For SrIn2P2 (P6_3/mmc), runs with HSE06@PBE in GPAW 26.7.0 search for the strain along [0001] under uniaxial stress that brings the minimum direct gap to 1.14 eV, within 0.02 eV. Relaxation of the structures had been done with PBEsol ahead of these runs. At settings other than -3, -1.5, 0, +1.5 and +3 %, no runs can be done.

Starting at 0 % yields 1.01 eV.

One point cannot show which way raises the value, so a second run is made at -3 %: 0.78 eV.

By a linear estimate, the target lies at about +1.7 %. Running at the nearest setting, +1.5 %, yields 1.09 eV.

Not yet far enough. At +3 %, further along, the value is 1.15 eV.

After four runs, +3 % gives 1.15 eV, which meets the target of 1.14 eV.